Tuning the band gap of HfSe2 (CdI2 type) by shear strain between [11-20] and [1-100]

I ask at which shear strain between [11-20] and [1-100] the band gap of HfSe2 (CdI2 type) reaches 1.08 eV, within 0.01 eV, and answer it with HSE06+D3 calculations in VASP. For this question I am restricted to runs at 0, +1.12, +2.25 and +3.38 %.

I start at 0 % and obtain 1.14 eV. I began at an extreme setting, and the value came out too high. That leaves the settings on a single side, and of these I take +1.12 % next. The result is 1.08 eV. This is within the tolerance, so I stop here.